I searched for the biaxial strain in the (0001) plane that gives ZrTiN2 (R-3m) a Fermi velocity of 6.72 ×10⁵ m/s, accepting a deviation of 0.03 ×10⁵ m/s. All runs used PBE with SIESTA 5.4.2. Before these calculations, the structures were relaxed with a different method, PBEsol. Runs are possible at -1.6, -0.8, 0, +0.8 and +1.6 % and at no other settings.

At 0 %, the calculation gives 6.95 ×10⁵ m/s.

That is too high, and a single run does not show which way to go, so the next run was at -1.6 %. It gave 7.09 ×10⁵ m/s.

The last step went the wrong way, so the next run was at +1.6 %, on the other side. It gave 6.66 ×10⁵ m/s.

Drawing a straight line through the two most recent points puts the target near +1.15 %, so the next run is at +0.8 %, the closest setting available, and it yields 6.80 ×10⁵ m/s.

Between +0.8 % and +1.6 %, two adjacent settings, the result passes the target of 6.72 ×10⁵ m/s, but neither lies within the tolerance. The search therefore concludes without a match. The nearest result is that of +1.6 %, at 6.66 ×10⁵ m/s, and a straight line between the two results suggests the target would be reached at approximately +1.26 %.

All of the runs discussed so far are collected in the following table, in the sequence in which they were performed.

| strain (%) | mean Fermi velocity (×10⁵ m/s) |
|---|---|
| 0 | 6.95 |
| -1.6 | 7.09 |
| 1.6 | 6.66 |
| 0.8 | 6.80 |